The lattice parameter a of TiVO4 (Cmmm) should come to 7.4889 Å (tolerance 0.0500 Å). The share of O replaced by Cl is varied, and each setting is calculated with PBEsol in VASP 6.6.1. Runs can be done only at 0, 6.25, 12.5 and 25 %.

Starting at 6.25 %, the calculation gives 6.6731 Å.

Since the value is too low and the trend is unknown, a test run follows at 25 %: 7.5146 Å. That is within the tolerance of the target, so the search stops here.